The question here is which of 15 crystals that contain nickel has a quasiparticle mass enhancement of 1.53, within 0.07. The quasiparticle mass enhancement is calculated for one candidate at a time with PBEsol+DMFT in w2dynamics. These calculations start from structures relaxed in a preceding step with r2SCAN. The calculations assume a paramagnet at 600 K. As a starting point, the workflow draws on earlier calculations of the maximum instantaneous d-shell moment, listed here for every candidate.

| candidate | max. instantaneous moment of a d shell (μB) |
|---|---|
| NiCuAu2Sn4 (C2/m) | 0.947 |
| Al2NiPt (Heusler) | 0.925 |
| CoNiO2 (R-3m) | 1.088 |
| LiNi2Ge (Heusler) | 0.957 |
| NiGe (P6/mmm) | 0.983 |
| NiGe (CsCl type) | 0.960 |
| TaNi (P4/nmm) | 1.041 |
| ZrNi2Si2 (I4/mmm) | 0.966 |
| Zn2Ni6C (Fm-3m) | 0.997 |
| AlNi2AgTe4 (I-42m) | 1.032 |
| Ni3Pb (Cu3Au type) | 0.985 |
| Ni3IrSi8 (Pm-3m) | 0.972 |
| TiAl3Ni2 (P-3m1) | 1.650 |
| La4Ni3O8 (I4/mmm) | 1.055 |
| NiIr (R-3m) | 1.045 |

Since, among crystals that contain nickel, the quasiparticle mass enhancement has mostly been larger where the maximum instantaneous d-shell moment is larger, the workflow takes this into account when choosing the next candidate. The first calculation, for Zn2Ni6C, yields 1.30. With the last result too low, La4Ni3O8 is chosen next for its larger maximum instantaneous d-shell moment of 1.055 μB. Its calculation gives 3.32. Since the result lies above the target, a crystal with a smaller maximum instantaneous d-shell moment is taken next: AlNi2AgTe4, at 1.032 μB, which gives 1.55. With this value the crystal meets the requirement, and no further candidates need to be calculated.